Which of 9 crystals of two elements has a volume per atom of 26.59 Å³, within 0.60 Å³? The volume per atom is calculated with rev-vdW-DF2 in VASP 6.6.1, one candidate at a time.

Known values of the mean atomic mass for the candidates are listed here.

| candidate | structure | mean atomic mass (u) |
|---|---|---|
| HfTe2 | CdI2 type | 144.56 |
| BaO2 | I4/mmm | 56.44 |
| TiO | P4/mmm | 31.93 |
| FeO | rock salt | 35.92 |
| Au2Pb | cubic Laves | 200.38 |
| AlP | CsCl type | 28.98 |
| ZrSe2 | CdI2 type | 83.06 |
| SmS | zinc blende | 91.21 |
| Mg3Sb2 | P-3m1 | 63.29 |

Earlier results hold a useful trend for crystals of two elements. Their volumes per atom mostly rise with their mean atomic masses, so a higher mean atomic mass points to a larger volume per atom, and this guides the choice. For the first candidate, TiO, the result is 16.16 Å³. The result is too low. With a higher mean atomic mass of 91.21 u, SmS is next and gives 33.01 Å³. A straight line through the last two points reaches the target at a mean atomic mass near 68.62 u. Closest among the rest is Mg3Sb2, with 63.29 u, giving 26.24 Å³. Its value matches the target of 26.59 Å³ within the tolerance, so this is the crystal we were looking for.